We look for the biaxial strain in the (0001) plane that brings the volume per atom of Na3LiS4 (P-3m1) to 18.47 Å³, allowing a tolerance of 0.08 Å³. The calculations use LDA in Quantum ESPRESSO. Calculations are available only at -2.4, -1.2, 0, +1.2 and +2.4 %, so the answer has to be one of these settings.

At 0 %, the starting point, the result is 19.17 Å³. −1.2 % is the next choice: the value is too high, and stretching a crystal usually gives it more volume. It yields 18.79 Å³. Drawing a straight line through the last two results, we expect the target near −2.2 %. We therefore run at −2.4 %, the closest available setting, and obtain 18.42 Å³. We have thus reached 18.47 Å³ within the tolerance, and the search finishes here.